Finding a crystal with a given band gap among crystals of space group P3m1 that contain sulfur

Which of 15 crystals of space group P3m1 that contain sulfur has a band gap of 1.54 eV, within 0.10 eV? To find out, we calculate the band gap with mBJ in VASP 6.6.1, one candidate at a time. The structures themselves come from an earlier relaxation with PBE, not from the method used for the properties.

To guide the search, we can use the mean atomic mass of each candidate, which is already known and given in the table.

```
candidate   mean atomic mass (u)
NaLiS2                      23.5
Zn2SeS                      60.4
ZnHgS2                      82.5
Zn6Te2SeS3                  68.6
Hg3SeS2                    124.1
Cd3SeS2                     80.1
Cd4Hg2Se5S                 106.5
Mg7ZnS8                     30.7
MgZn5S6                     45.3
CsLiS2                      51.0
Mg2Zn4Se5S                  61.4
CdZnS2                      60.5
Zn6Hg2SeS7                  68.6
Zn3SeS2                     56.5
Mg2SeS                      39.9
```

Our choice was guided by earlier results for crystals of space group P3m1 that contain sulfur, which show that those with a higher mean atomic mass mostly have a smaller band gap. Our first choice is Mg7ZnS8, with a calculated band gap of 4.69 eV. The result is above the target. Following the rule of thumb, we turn to a higher mean atomic mass and try Cd4Hg2Se5S (106.5 u), which gives 0.92 eV. If the result changes linearly with the mean atomic mass through the last two points, the target lies at about 94.0 u. We therefore take ZnHgS2, whose mean atomic mass of 82.5 u is the closest left, and get 1.59 eV. This crystal is therefore the one we set out to find, with 1.54 eV as the target, and no further candidates needed checking.